Search over 10 crystals of space group R-3m for a minimum direct gap of 4.28 eV, within 0.10 eV. Method: PBE. Program: FLEUR MaX-R8.1. One candidate per run. Geometries were not relaxed here. They were taken from a relaxation with PBEsol. The mean atomic mass is known for all candidates and is given here.

```
candidate   mean atomic mass (u)
Na2HCl                     20.61
Li2HCl                     12.58
YTlS2                      89.35
Na2IF                      47.97
SnPbTe2                   145.28
Mg2ZnCdSe4                 67.79
LaOF                       57.97
InCuO2                     52.59
YOF                        41.30
RbYS2                      59.62
```

For crystals of space group R-3m, earlier results indicate that the minimum direct gap is mostly smaller where the mean atomic mass is higher. The search uses this to decide which candidate to try.

SnPbTe2 is calculated first. It gives 0.30 eV. This is too low. The next candidate is LaOF, whose mean atomic mass is lower, at 57.97 u. It gives 4.30 eV. That matches 4.28 eV. Search done after two runs.